I now ask what shear strain between [1-100] and [11-20] brings the maximum zone-centre phonon frequency without LO shift of Nb3VC2 (P3m1) to 571 cm⁻¹, allowing a tolerance of 1 cm⁻¹. To find out, I carried out a series of MACE-MPA-0 calculations in MACE. Calculations are available only at the following settings: 0, +1.5, +3 and +4.5 %.

A first calculation at 0 % yields 568 cm⁻¹. I began at one end of the range of settings, and the result there was too low. All remaining candidates lie on the opposite side, so the second run uses +3 %. It gives 574 cm⁻¹. A linear estimate from the last two results places the target near +1.5 %. I therefore ran at +1.5 %, the closest setting available, which gives 571 cm⁻¹. With this result inside the tolerance, no further runs are needed. The search took three runs.

The following table gathers the runs described above in the order in which they were made.

\begin{tabular}{lr}
\hline
strain (\%) & max. phonon at Γ, no LO shift (cm⁻¹) \\
\hline
0 & 568 \\
3 & 574 \\
1.5 & 571 \\
\hline
\end{tabular}